Task: find which of 11 crystals that contain germanium had a shear modulus of 116 GPa, within 4 GPa. The shear modulus was calculated with PET-MAD-S 1.6 in UPET, one candidate at a time. Earlier calculations had given the volume per atom for every candidate. These values are listed below.

```
candidate   structure  volume per atom (Å³)
Si8GeC7            Pm                11.838
Si2GeSn2          R3m                26.456
Li2MoGeS6         R-3                17.614
Ba2SiGe3         Imm2                27.405
Si4GeSnN8         R3m                 9.299
Si4GeC           P3m1                17.133
GeS2           P3_121                23.407
Li2WGeO6         P4/m                10.056
Mg2GeSnN4          Pc                12.854
Si3Ge5SnPb         P1                24.484
TiTaSi3Ge          C2                14.517
```

For crystals that contain germanium, earlier results showed volume per atom and shear modulus moving in opposite directions: where the volume per atom was larger, the shear modulus was mostly lower. The candidates were chosen accordingly.

The search began with Si3Ge5SnPb. Result: 38 GPa. Below target, so the search went to TiTaSi3Ge, whose volume per atom of 14.517 Å³ is smaller. Result: 117 GPa. The value fell within the tolerance, so the search ended with this crystal.